# Finding the pressure at which GeC (wurtzite) reaches a target minimum direct gap

We sought the pressure at which the minimum direct gap of GeC (wurtzite) reaches 3.436 eV, within 0.008 eV, using r2SCAN+D3(BJ) calculations in GPAW 26.7.0. Runs can be carried out only at 0, 1.5, 3 and 4.5 GPa, with no intermediate settings.

The search starts at 0 GPa with a result of 3.375 eV.

With the first run placed at one end of the range of settings and its result too low, all remaining candidates lie on a single side. Among them, 1.5 GPa comes next, and it gives 3.433 eV.

The result lies close enough to 3.436 eV to fall within the tolerance, and no further runs are needed.